Goal: a density of 7.758 g/cm³, within 0.100 g/cm³, among 9 crystals of space group P6/mmm that contain oxygen. One candidate per run, calculated with MACE-MPA-0 in MACE.

The following table gives the mean atomic mass of every candidate, known in advance.

| candidate | mean atomic mass (u) |
|---|---|
| Cs2Zn3N2O | 63 |
| KAl4IO6 | 31 |
| MoO3 | 36 |
| Sc2O3 | 28 |
| La2O3 | 65 |
| Lu2O3 | 80 |
| Gd2O3 | 72 |
| Y2O3 | 45 |
| WO3 | 58 |

Within crystals of space group P6/mmm that contain oxygen, candidates with a higher mean atomic mass have mostly shown a higher density in earlier results, which directs the selection.

KAl4IO6 comes first and gives 2.403 g/cm³. Since the value is too low, the next candidate is Lu2O3, whose mean atomic mass is higher (80 u). Result: 7.690 g/cm³. This crystal is the match, found after two runs.